The task is to tune the biaxial strain in the (100) plane for LaYV2O8 (I-4) until its electronic permittivity is 5.07, give or take 0.01. Each run is a PBEsol calculation in the unnamed code. Runs are possible only at -3, -2, -1 and 0 %.

First run: 0 %. Result: 5.03. As the first run was made at an end of the range and fell short, there is just one direction left to explore. Trying -2 % gives 5.11.

A straight line through the last two runs reaches the target at about -1.0 %. The nearest available setting is -1 %. It gives 5.07. The result lies within the tolerance, so the search is over.